Among 13 crystals that contain aluminium, we seek one whose heat capacity at 300 K equals 16.2 J/(K·mol of atoms) within 0.2 J/(K·mol of atoms), evaluating the candidates one after another with PET-OMAD-S in UPET 0.3.1. The mean atomic mass is already known for every candidate and is listed in the table below.

```
candidate              mean atomic mass (u)
Al3Ni5 (Cmmm)                         46.80
AlCuAg (half-Heusler)                 66.13
TiAl3 (Cu3Au type)                    32.20
Al3Co2Rh (P-3m1)                      50.29
AlRu (NiAs type)                      64.03
Al2GaAsN2 (I-4m2)                     37.77
ScAlCu2 (Heusler)                     49.76
ScAlIn2N4 (R-3m)                      44.70
ScAl (CsCl type)                      35.97
Al2SbAs (R3m)                         62.66
Al2RhIr (P4/mmm)                      87.27
TiAlCu (I4mm)                         46.13
Al2GaN3 (I-4m2)                       27.62
```

The choice of candidates was guided by earlier results for crystals that contain aluminium, in which a higher mean atomic mass mostly came with a higher heat capacity at 300 K.

1. The first candidate is Al2GaAsN2, whose heat capacity at 300 K comes out as 19.4 J/(K·mol of atoms).
2. This is too high, so a crystal with a lower mean atomic mass comes next: Al2GaN3, whose mean atomic mass is 27.62 u. It gives 16.3 J/(K·mol of atoms).

That places it within the tolerance, and the search concludes after two runs.